Among 12 crystals that contain zinc, we look for one with a minimum direct gap of 5.264 eV within 0.100 eV. HSE06 calculations in VASP 6.6.1 handle one candidate after the other. We take the crystal structures from relaxations carried out with PBEsol. The mean atomic mass is available in advance for every candidate and appears in the table below.

```
candidate	structure	mean atomic mass (u)
ZnO	wurtzite	40.69
Zn4Te2SeS	P-42m	78.47
Y6ZnSiN8	Pm	46.18
MgZnSe2	R-3m	61.91
Zn3BeTe4	P3m1	89.44
ZnO	zinc blende	40.69
MgZn2O3	I-4m2	33.84
TiZnO3	C2/m	32.25
Li4MgZnSiGeO8	Pm	21.63
BaZnAsF	P4/nmm	74.16
ZnBe3Se2S2	R3m	39.31
Zn3SnSe2S2	Cmm2	67.11
```

Among crystals that contain zinc, a higher mean atomic mass mostly goes with a smaller minimum direct gap, according to earlier results. The search uses this to pick candidates.

For ZnO (zinc blende), the first candidate, the calculation yields 2.374 eV.

Too low, so we choose Li4MgZnSiGeO8, whose mean atomic mass is lower at 21.63 u. Its result is 5.777 eV.

A straight line through the last two results puts the target at a mean atomic mass of about 24.50 u. Among the remaining candidates, TiZnO3 comes nearest (32.25 u), and it gives 5.285 eV.

This crystal reaches the target of 5.264 eV within the tolerance, and the search stops.